## Search over pressure for a chosen volume per atom of Al2AsP (Cm)

Question: at which pressure does the volume per atom of Al2AsP (Cm) reach 21.7 Å³, within 0.1 Å³? Answered with PBEsol calculations in GPAW. Calculations can be done at 0, 1.5, 3 and 6 GPa only.

Initial setting 1.5 GPa gives 21.3 Å³. So far the result is too low. Because pressure lowers the volume per atom, the search moves to 0 GPa. The result there is 21.7 Å³. That is near enough to 21.7 Å³, so the search ends after two runs.